We look among 11 crystals that contain bismuth for one whose volume per atom is 13.6 Å³, to within 0.6 Å³. Each candidate is calculated separately with r2SCAN in the unnamed plane-wave code.

The table lists the known mean atomic mass of each candidate.

| candidate | structure | mean atomic mass (u) |
|---|---|---|
| GaIn2Bi3 | I-4m2 | 154.38 |
| LiWBiO6 | Imma | 55.08 |
| Li2NbBiO6 | P4/m | 41.18 |
| Cu3Sn2Bi3 | P4mm | 131.87 |
| Sr2ScBiO6 | R-3 | 52.52 |
| Co2CuBiO4 | C2/m | 56.80 |
| TiBiO3 | cubic perovskite | 60.97 |
| TlBiO3 | Pbcm | 92.27 |
| ZrBi | P6_3/mmc | 150.10 |
| Na3Bi | Fm-3m | 69.49 |
| LaNi2SiBi | I4mm | 98.67 |

Earlier results on crystals that contain bismuth link the two properties. Where the mean atomic mass is higher, the volume per atom is mostly larger as well, and this guides which candidate to try.

First candidate: Na3Bi. Its volume per atom comes out at 27.5 Å³. The result is above the target, so we move to a lower mean atomic mass. Li2NbBiO6 has 41.18 u and gives 12.0 Å³. On a straight line through the last two points, the target needs a mean atomic mass of roughly 44.10 u. Nearest among those left: Sr2ScBiO6, at 52.52 u. It gives 13.8 Å³. With 13.8 Å³, Sr2ScBiO6 is within the tolerance. Done after three runs.